Finding the thickness of a film with (110) faces at which LiCl (rock salt) reaches a target electron affinity

The thickness of a film with (110) faces is sought at which the electron affinity of LiCl (rock salt) reaches 1.38 eV, within 0.01 eV. This is answered by calculations with HSE06+D3(BJ) in VASP. A separate method, PBEsol, was used earlier to relax the structures. Runs are possible only at 3.6, 7.2, 10.7 and 14.3 Å.

The first run is made at 10.7 Å. It gives 1.30 eV. Too low a value is obtained. One run does not show the direction. A second run is therefore made at 3.6 Å, with 1.52 eV. One result at 3.6 Å and one at 10.7 Å enclose the target. So the next run is made at 7.2 Å, giving 1.37 eV. The tolerance is met, so no further runs are needed.